# A search by volume per atom among crystals that contain calcium

Which of these 10 crystals that contain calcium has a volume per atom of 12.32 Å³, within 0.50 Å³? Each candidate is calculated in turn, with LAK in VASP. Known beforehand: the mean atomic mass of every candidate.

| candidate | structure | mean atomic mass (u) |
|---|---|---|
| CaHf2PbO6 | Pmm2 | 70 |
| Ca3BiN | Pm-3m | 69 |
| CaCo2Ge2 | I4/mmm | 61 |
| SrCaRu2O6 | Fm-3m | 43 |
| Na2CaIN | P4/mmm | 45 |
| Ca2LaPC | P4mm | 52 |
| CaHfAl2O6 | P4/mmm | 37 |
| Ca2ZrHfO6 | Fm-3m | 45 |
| CaLi2ZrAs4 | P4mm | 56 |
| CaCd2As2 | P-3m1 | 83 |

The choice rests on earlier results for crystals that contain calcium. In these, the mean atomic mass and the volume per atom mostly rise together.

1. For CaLi2ZrAs4, the first candidate, the calculation gives 19.60 Å³.
2. Since the result is too high, the next candidate has a lower mean atomic mass. This is CaHfAl2O6, with 37 u. Its result: 9.77 Å³.
3. From the last two results, a straight line gives a mean atomic mass of about 42 u. The candidate SrCaRu2O6, at 43 u, is nearest. It gives 12.46 Å³.

This is the crystal that was sought.